Which of 11 crystals that contain lithium has a minimum direct gap of 2.68 eV, within 0.10 eV? Calculations with HSE06 in VASP answer this, one candidate at a time.

For guidance we have the mean atomic mass of each candidate, which is known in advance and given in the following table.

| candidate | structure | mean atomic mass (u) |
|---|---|---|
| Li2Ga2TeS3 | C2 | 47 |
| LiInSe2 | R-3m | 70 |
| Li2TiN2 | P-3m1 | 18 |
| Li2CO3 | P6_3/mcm | 12 |
| Li8GeSnO8 | Amm2 | 21 |
| Li4IN | R-3m | 28 |
| LiTaO2 | P6_3/mmc | 55 |
| Li2SnN2 | P-3m1 | 32 |
| LiAlCd2Te4 | I-42m | 96 |
| KLiCdTe2 | I-4m2 | 83 |
| Li3BiO4 | I-43m | 37 |

Earlier results for crystals that contain lithium show that those with a higher mean atomic mass mostly have a smaller minimum direct gap. This guides the choice among the candidates.

For the first candidate, Li8GeSnO8, the minimum direct gap is found to be 5.12 eV.

Being too high, this points towards a higher mean atomic mass. The candidate LiInSe2, with a mean atomic mass of 70 u, gives 1.93 eV.

Taking the last two results as lying on a straight line, one expects the target near a mean atomic mass of 58 u. We therefore calculate LiTaO2, whose mean atomic mass of 55 u is the closest left, and obtain 2.73 eV.

This meets the target 2.68 eV within the tolerance, and the search among the crystals concludes after three runs.